Matching a required band gap within crystals of three elements

I want to find which of the 14 crystals of three elements reaches a band gap of 2.2 eV, within 0.1 eV. To answer this I calculate one candidate at a time with PBE in GPAW. Before these calculations, all structures had been relaxed with r2SCAN.

I start from the mean atomic mass, which is available for all candidates:

```
candidate           mean atomic mass (u)
HfTi3O8 (P2)                          38
TaW2N3 (Cm)                           98
Ge4SnPb (P2_1)                       103
Zn3Al2S6 (R3)                         40
Pb2SeS (P4/nmm)                      131
GaInAs2 (P-4m2)                       84
NaBiTe2 (Fdd2)                       122
TaPO5 (C2/c)                          42
MgSb2O6 (P4_2/mnm)                    40
NaBrO3 (R3m)                          30
HfTi3O8 (Pmmm)                        38
Cs2TiCl6 (Fm-3m)                      58
MgHfO3 (P4mm)                         50
K4PbO4 (P-1)                          48
```

Earlier results for crystals of three elements show that those with a higher mean atomic mass mostly have a smaller band gap. This relation guides the choice among the candidates.

1. The first calculation, for Ge4SnPb, gives a band gap of 0.0 eV.
2. The value lies below the target, which points to a lower mean atomic mass. The next candidate is TaPO5, with 42 u, and it yields 3.4 eV.
3. From the last two runs, a straight line reaches the target at a mean atomic mass of about 64 u. I took Cs2TiCl6 (58 u), the nearest one left, and got 2.3 eV.

That is within tolerance of the target, so this is the crystal the search was for.